The task is to tune the share of Na replaced by K for Na6MnCl8 (Fm-3m) until its longitudinal speed of sound is 4.149 km/s, give or take 0.010 km/s. Each run is a PET-OMat-S calculation in UPET. The available settings are 0, 33.3, 83.3 and 100 %. No other values can be run.

At 100 %, the first run gives 3.796 km/s. As the first run was made at an end of the range and fell short, there is just one direction left to explore. Trying 83.3 % gives 3.797 km/s. That moved toward the target but did not reach it. We continue to 33.3 %, which gives 4.115 km/s. Not far enough yet. The next run goes on to 0 %. It gives 4.152 km/s. This meets the target of 4.149 km/s. The search took four runs.

The table lists all runs described above, in the order they were made.

| share replaced (%) | longitudinal speed of sound (km/s) |
|---|---|
| 100 | 3.796 |
| 83.3 | 3.797 |
| 33.3 | 4.115 |
| 0 | 4.152 |